Among 10 crystals that contain scandium, we are looking for one whose density is 6.6 g/cm³, to within 0.1 g/cm³. Each candidate is calculated in turn with SevenNet-l3i5 in SevenNet 0.13.0.

We already know the mean atomic mass of all candidates, as the following table shows.

```
candidate          mean atomic mass (u)
ScAl2GaN4 (P4mm)                  28.08
Sc4InN5 (C2/m)                    36.47
ScCoTe (P4_2/mmc)                 77.16
LaScAlBiO6 (R3)                   51.58
ScAl2GaO6 (Imm2)                  26.46
ScInCu2O4 (C2/m)                  43.86
KScHf2O6 (P4/mmm)                 53.70
MgSc6CdC2 (Fm-3m)                 43.05
RbScO2 (P6_3/mmc)                 40.61
Sc2Co (I4/mcm)                    49.62
```

Earlier results show that, for crystals that contain scandium, the density is mostly higher where the mean atomic mass is higher. This is the rule we use to pick candidates. The first candidate is ScAl2GaO6, and its density comes out at 4.6 g/cm³. Too low. The next candidate should have a higher mean atomic mass, so we pick KScHf2O6, with 53.70 u, and get 6.6 g/cm³. With that, this crystal meets the target of 6.6 g/cm³, and no further candidates need checking.